### Selecting a crystal with a set maximum zone-centre phonon frequency without LO shift from crystals of space group P-6m2

Task: find which of 13 crystals of space group P-6m2 has a maximum zone-centre phonon frequency without LO shift of 217 cm⁻¹, within 10 cm⁻¹. The maximum zone-centre phonon frequency without LO shift is calculated for one candidate at a time with PBEsol in the unnamed code.

Earlier calculations give the mean nearest-neighbour distance of each candidate:

```
candidate  mean nearest-neighbour distance (Å)
RuMo3N4                                   2.10
Pd4SiGe                                   2.54
Be3Al                                     2.31
CaMg14Ta                                  3.06
W2Mo3N5                                   2.16
Nb2P3                                     2.36
Be3In                                     2.38
VTl2CS                                    2.45
Be3Ga                                     2.30
VMo3N4                                    2.12
AlWC2                                     2.02
TaRh6Mo                                   2.68
TiTaAg2                                   2.82
```

Among crystals of space group P-6m2, earlier results show that a larger mean nearest-neighbour distance mostly goes with a lower maximum zone-centre phonon frequency without LO shift. This guides the choice of candidates. The first candidate is W2Mo3N5, with a maximum zone-centre phonon frequency without LO shift of 497 cm⁻¹. To lower the result, TaRh6Mo is tried, with a larger mean nearest-neighbour distance of 2.68 Å. It gives 252 cm⁻¹. A straight line through the last two results puts the target at a mean nearest-neighbour distance of about 2.75 Å. Of the remaining candidates, TiTaAg2 comes nearest (2.82 Å) and gives 220 cm⁻¹. This crystal is the one sought, and the search ends.